Here we have 10 crystals of space group P-6m2 that contain nitrogen. We want one whose elastic constant C11 is 521.4 GPa, give or take 3.0 GPa. The runs use r2SCAN in the unnamed plane-wave code, one candidate at a time.

Below is the formation energy of each candidate, as found in earlier calculations.

\begin{tabular}{lr}
\hline
candidate & formation energy (eV/atom) \\
\hline
HfNb2WN4 & -1.086 \\
HfNbV2N4 & -1.297 \\
W2MoN3 & -0.259 \\
HfNb3N4 & -1.427 \\
VMo3N4 & -0.651 \\
NbMo3N4 & -0.694 \\
TaNb3N4 & -1.297 \\
Nb3MoN4 & -1.029 \\
TaMo3N4 & -0.696 \\
ZrHfN2 & -1.881 \\
\hline
\end{tabular}

We choose the next candidate with a rule from earlier results. For crystals of space group P-6m2 that contain nitrogen, the elastic constant C11 is mostly higher when the formation energy is higher. We begin with TaNb3N4 and obtain 634.0 GPa. This is too high. So we pick a crystal with a lower formation energy: ZrHfN2, with −1.881 eV/atom. It gives 522.9 GPa. So this is the crystal we were looking for.